### Matching the longitudinal speed of sound to a target across crystals of three elements

Among 13 crystals of three elements, which reaches a longitudinal speed of sound of 8.16 km/s to within 0.20 km/s? Unnamed-code calculations with PBEsol, one candidate at a time, will tell.

Previous calculations provide the mean nearest-neighbour distance for each candidate, shown in the table.

| candidate | structure | mean nearest-neighbour distance (Å) |
|---|---|---|
| ZrVN | P4/nmm | 2.09 |
| Ga7InSb8 | F-43m | 2.66 |
| LaNiBi | half-Heusler | 2.87 |
| ZrHfN2 | P6_3/mmc | 2.24 |
| Al2PN | Pmn2_1 | 2.02 |
| Ca3VSe4 | Pm-3m | 2.86 |
| Zn3GaN4 | P-43m | 1.94 |
| Mo2Si3Ge | P4mm | 2.59 |
| TlAg2I3 | Cmcm | 2.93 |
| Ga3AsP2 | Imm2 | 2.37 |
| W4SiGe7 | Imm2 | 2.65 |
| ZrHfC2 | P4/mmm | 2.32 |
| Hf2AsP | P6_3/mmc | 2.59 |

The mean nearest-neighbour distance serves as a guide here, since earlier results for crystals of three elements show that a larger mean nearest-neighbour distance mostly comes with a lower longitudinal speed of sound. LaNiBi comes first and gives 3.85 km/s. Too low, so next comes a crystal with a smaller mean nearest-neighbour distance: ZrVN, at 2.09 Å. It gives 7.80 km/s. A straight line through the last two results puts the target at a mean nearest-neighbour distance of about 2.02 Å. Nearest among the rest is Al2PN (2.02 Å), which gives 8.16 km/s. The crystal fits the target 8.16 km/s. The search is finished.